The aim was to find the biaxial strain in the (100) plane at which the band gap of HfSeS (P2/m) reached 1.727 eV, within 0.010 eV. This was determined by calculations with B3LYP in PySCF. Before these calculations, all structures had been relaxed using PBE+D3(BJ). Only the settings -3, -1.5, 0, +1.5 and +3 % were open to calculation.

The run at 0 % came first and gave 1.706 eV. Because the value was too low and the direction of change was not yet known, +3 % was tried next, with a result of 1.814 eV. Next came +1.5 %, between 0 % and +3 %, whose results lay on either side of the target. It gave 1.764 eV. 0 % and +1.5 % were neighbouring settings, and the target of 1.727 eV lay between their results, but neither result was within the tolerance. The closer one came from 0 %, with 1.706 eV. A straight line between the two results reached 1.727 eV at about +0.5 %.